The question in this part is which of 8 elemental crystals has a maximum atomic spin moment of 1.8 μB, within 0.1 μB, where the maximum atomic spin moment is calculated for one candidate at a time with LDA in FLEUR. Before these calculations, the structures of the crystals had been relaxed with a different method, PBE. The table below gives the density of states near the Fermi level for each candidate, taken from earlier calculations.

| candidate | DOS within 0.2 eV of the Fermi level (states/eV per atom) |
|---|---|
| Fe (bcc) | 1.027 |
| Ni (hcp) | 2.097 |
| Rh (Fd-3m) | 2.369 |
| Fe (fcc) | 1.784 |
| Co (P6_3/mmc) | 0.981 |
| Co (fcc) | 1.239 |
| Ni (Fd-3m) | 2.210 |
| Ni (bcc) | 1.901 |

Since earlier results for elemental crystals show that a higher density of states near the Fermi level generally comes with a smaller maximum atomic spin moment, this was used as a guide in the search.

The first candidate is Ni (bcc), whose maximum atomic spin moment comes out as 0.6 μB. Since the result is too low, I chose a crystal with a lower density of states near the Fermi level next, namely Co (fcc) (1.239 states/eV per atom), and it gives 1.6 μB. The last two results give a straight line that reaches the target at a density of states near the Fermi level of roughly 1.107 states/eV per atom, and Fe (bcc), whose density of states near the Fermi level of 1.027 states/eV per atom is nearest among those left, gives 2.1 μB. This brings the search to an end without a result. The computed values and the rule behind the search point to a density of states near the Fermi level from 1.027 states/eV per atom to 1.239 states/eV per atom for the crystal we want, and the list of untried candidates contains nothing in that window. The closest we came was Co (fcc), at 1.6 μB.